The task is to find the biaxial strain in the (001) plane at which HfWO4 (Cmmm) has a density of 9.484 g/cm³. A deviation of 0.020 g/cm³ is allowed. Each run is a calculation with PBE, done in VASP 6.6.1. A calculation is possible at -2.4, -1.2, 0, +1.2 and +2.4 %, but at no other setting.

The first run is at -1.2 %. It gives 9.789 g/cm³. We have a value that is too high. It is known that stretching a crystal usually lowers its density. This points to +1.2 % as the next setting. That run gives 9.588 g/cm³. Draw a straight line through the last two results. It meets the target near +2.4 %. We run at +2.4 %, the closest setting. The result is 9.482 g/cm³. This is within the tolerance, so the search ends.